This search finds the pressure for which Re (hcp) reaches a density of 21.969 g/cm³, with a tolerance of 0.040 g/cm³. Runs use r2SCAN in GPAW. Permitted settings for the runs are 0, 5, 10 and 15 GPa. Intermediate values are not available.

Starting at 0 GPa gives 21.162 g/cm³. Pressure raises the density. As the value is too low, 5 GPa is the next setting to try. It gives 21.434 g/cm³.

A straight-line estimate gives about 14.8 GPa. The nearest setting, 15 GPa, yields 21.943 g/cm³. The result lies within the tolerance, and no further runs are needed.